Determination of the strain along [110] under uniaxial stress at which RhRe (P4/mmm) attains a target Fermi velocity

The aim was to find the strain along [110] under uniaxial stress for which the Fermi velocity of RhRe (P4/mmm) equals 5.04 ×10⁵ m/s to within 0.01 ×10⁵ m/s. To this end, PBE calculations were run with GPAW 26.7.0. The accessible settings are restricted to -1, 0, +1 and +2 %, and no runs are possible at any other value.

A first calculation was made at -1 %, yielding 5.11 ×10⁵ m/s.

A value above the target was obtained in the first run, which used a setting at one end of the range. The search is therefore continued on the one remaining side, with +1 %. The result is 4.97 ×10⁵ m/s.

The last two results, joined by a straight line, place the target at about 0.0 %. At 0 %, the nearest setting available, 5.04 ×10⁵ m/s was obtained.

The tolerance is met, and the search is concluded with three runs in total.

A record of the runs, in the order in which they were made, is given below.

| strain (%) | mean Fermi velocity (×10⁵ m/s) |
|---|---|
| -1 | 5.11 |
| 1 | 4.97 |
| 0 | 5.04 |